The aim is to find the biaxial strain in the (100) plane at which the volume per atom of Mg4Te3Se (P-4m2) comes to 31.16 Å³, within 0.04 Å³, using PBEsol calculations in VASP. Calculations can be carried out only at the following settings: -0.75, 0, +0.75 and +1.5 %.

The search starts at +1.5 %, which gives 31.93 Å³. Because stretching a crystal usually gives it more volume, a value that is too high indicates which side to search next. The choice is 0 %, giving 31.43 Å³.

The last two runs, joined by a straight line, put the target near −0.81 %. −0.75 % is the closest available setting and gives 31.19 Å³. Here the result falls within the tolerance, which concludes the search.

In order of execution, the runs discussed so far are summarized below.

| strain (%) | volume per atom (Å³) |
|---|---|
| 1.5 | 31.93 |
| 0 | 31.43 |
| −0.75 | 31.19 |